Which of 9 sheets that contain hafnium has an ionisation energy of 5.9 eV, within 0.1 eV? We calculated the ionisation energy with HSE06 in VASP 6.6.1, one candidate at a time. Structural relaxation had been carried out beforehand using PBE+D3(BJ).

For each candidate, the band gap is already available from earlier calculations and is given in the table below.

| candidate | form | band gap (eV) |
|---|---|---|
| HfTiN2Cl2 | single layer | 2.2 |
| ZrHf3Se4S4 | 2 layers | 1.3 |
| HfSeS | single layer | 1.5 |
| ZrHfSe4 | 2 layers | 1.0 |
| HfSnSe2S2 | 2 layers | 0.2 |
| HfS2 | 5 layers | 1.8 |
| Hf2SeS3 | 2 layers | 1.5 |
| ZrHf3Se8 | 2 layers | 1.0 |
| HfSnS4 | 2 layers | 1.1 |

Among sheets that contain hafnium, a larger band gap has mostly been found together with a higher ionisation energy in earlier results, and the selection of candidates was guided accordingly.

The first candidate, HfTiN2Cl2, gives an ionisation energy of 7.0 eV. As the result exceeds the target, we turned to a crystal with a smaller band gap, namely ZrHfSe4 (1.0 eV), which yields 5.9 eV. With the tolerance met, this crystal is identified as the one sought.